# The ionisation energy of films with (100) faces that contain selenium: finding a match to a target

Among 15 films with (100) faces that contain selenium, one with an ionisation energy of 5.718 eV, within 0.040 eV, is sought. Candidates are calculated one at a time with PBEsol in VASP 6.6.1. Known values of band gap from earlier calculations:

```
candidate	crystal structure	film	band gap (eV)
ZnTl2GeSe4(100)	I-42m	11.9 Å	0.591
Cd4HgTe4Se(100)	Imm2	9.1 Å	1.216
Sn2SeS(100)	Pmn2_1	4.1 Å	0.810
BiSbSe3(100)	Pnma	11.6 Å	0.896
Ga2SeS(100)	Pmn2_1	3.7 Å	1.114
Zn6TeSe3S2(100)	C2	11.9 Å	1.630
Mg2HgTe2Se(100)	Imm2	4.5 Å	1.852
Pb5Te2Se3(100)	C2/m	12.7 Å	0.921
Hg3Te2Se(100)	I-4m2	9.1 Å	0.482
TeSe5(100)	C2	10.5 Å	0.739
MgZn3CdSe5(100)	Imm2	4.1 Å	2.181
NaInTeSe(100)	C2/m	4.0 Å	2.119
MgCd4Se4S(100)	Imm2	6.4 Å	1.497
Zn5Se4S(100)	I-4m2	4.0 Å	2.425
Mg3Se2S(100)	I-4m2	6.2 Å	2.609
```

Earlier results for films with (100) faces that contain selenium show that those with a larger band gap mostly have a higher ionisation energy. This guides the choice.

1. For Sn2SeS(100), the first candidate, the ionisation energy is 4.861 eV.
2. That is too low, so a crystal with a larger band gap comes next: Zn5Se4S(100), with 2.425 eV. It gives 5.770 eV.
3. The last two results, joined by a straight line, suggest a band gap of about 2.333 eV. Among the rest, MgZn3CdSe5(100) (2.181 eV) is nearest. It gives 5.750 eV.

That meets the target of 5.718 eV, and the search stops after three runs.